### Control of density in MnCuSb (I-4m2) by strain along [001] under uniaxial stress

Problem: determine the strain along [001] under uniaxial stress that gives MnCuSb (I-4m2) a density of 7.501 g/cm³ ± 0.004 g/cm³. Method: PBEsol, as run in VASP 6.6.1. The setting can take only the values -2, -1, 0, +1 and +2 %, and each run uses one of these.

The first run, at 0 %, gives 7.462 g/cm³. Result so far: too low. Physical basis for the next step: stretching a crystal usually lowers its density. Next setting: -2 %, giving 7.503 g/cm³. This agrees with the target of 7.501 g/cm³ to within the tolerance, which ends the search after two runs.